Our target is a lattice parameter b of 2.983 Å for AlGaO3 (Cm), with a tolerance of 0.001 Å. The setting we vary is the share of O replaced by N, and each run uses PBEsol in VASP. Runs are limited to 0, 5.56, 8.33 and 16.67 %, and no other setting can be chosen.

The search begins with a run at 8.33 %, which gives 2.992 Å. This is above the target, and one run does not show which way to go, so a second run is made at 16.67 %. It gives 3.005 Å. Fitting a straight line to the last two runs places the target at about 2.6 %. We take 0 %, the nearest available setting, which yields 2.983 Å. With that, the target is reached within the tolerance and the workflow stops.